We look for the biaxial strain in the (0001) plane that gives MoSe2 (P6_3/mmc) a density of 7.43 g/cm³, to within 0.03 g/cm³, using LDA in GPAW 26.7.0. The only settings we can calculate are -3, -1.5, 0, +1.5 and +3 %.

We start at 0 % and get 7.26 g/cm³. The value so far is too low. Since stretching a crystal usually lowers its density, the next run moves to −3 %, which gives 7.59 g/cm³.

We fit a straight line to the last two runs, which hits the target near −1.5 %. The run at −1.5 %, closest to that, gives 7.42 g/cm³. That lies close enough to 7.43 g/cm³, and the search ends after three runs.